Calculations with PET-OMAD-S in UPET are used to find the biaxial strain in the (100) plane at which the density of Ba2HfTiO6 (P4/mmm) equals 7.355 g/cm³ within 0.020 g/cm³. The choice is limited to -1.6, -0.8, 0, +0.8 and +1.6 %, since calculations are possible at these settings and at no others.

First, 0 %: the run gives 7.386 g/cm³. It is known that stretching a crystal usually lowers its density. Because the current value is too high, the next run used +1.6 % and obtained 7.224 g/cm³.

The results at 0 % and +1.6 % bracket the target. A run at +0.8 % gives 7.304 g/cm³. No setting reaches the target. The neighbouring settings 0 % and +0.8 % bracket 7.355 g/cm³, but neither result is within the tolerance. The closer one is 0 %, at 7.386 g/cm³, and a straight line between the two results would reach the target at about +0.30 %.